# Matching a desired minimum direct gap within a set of crystals that contain arsenic

Suppose we need a crystal with a minimum direct gap of 1.1 eV, within 0.1 eV, from a set of 9 crystals that contain arsenic. Calculations with rVV10 in the unnamed code are done for one candidate after another.

For each candidate the volume per atom is already known from earlier calculations. These values are collected below.

| candidate | structure | volume per atom (Å³) |
|---|---|---|
| AlB2As3 | Amm2 | 21.5 |
| ScPbAsI2 | P-6m2 | 41.0 |
| AsTeS2 | P1 | 28.5 |
| SnAs2H22C16Br6F2 | P-1 | 13.5 |
| As2Se3 | Pnma | 25.8 |
| As2Se3 | C2/m | 25.1 |
| Cd2AsPSe6 | R3 | 26.0 |
| AlB2AsN2 | Cm | 14.5 |
| Ga2B2AsN3 | Pmm2 | 14.8 |

Earlier results help here. Among crystals that contain arsenic, those whose volume per atom is larger mostly have a minimum direct gap that is smaller, and this guides the choice.

Starting with Cd2AsPSe6, we obtain 0.8 eV.

The result is too low. Following the rule of thumb, we pick AlB2As3, which has a smaller volume per atom of 21.5 Å³, and obtain 0.8 eV.

That falls short, so a crystal with a smaller volume per atom is next. For Ga2B2AsN3, with a volume per atom of 14.8 Å³, we find 1.1 eV.

It matches the target of 1.1 eV, and the search stops with this crystal.